Finding the pressure that gives Ni3Ge (Cu3Au type) a chosen maximum zone-centre phonon frequency without LO shift

At which pressure does the maximum zone-centre phonon frequency without LO shift of Ni3Ge (Cu3Au type) reach 321.34 cm⁻¹, within 2.00 cm⁻¹? Calculations with PBEsol in the unnamed plane-wave code answer this. The available settings are limited to 0, 4, 8 and 12 GPa.

The search starts at 4 GPa. The result is 310.41 cm⁻¹. The result is too low, and one run cannot show the direction. So the next run is at 8 GPa, which gives 321.30 cm⁻¹. This is within the tolerance. The search ends.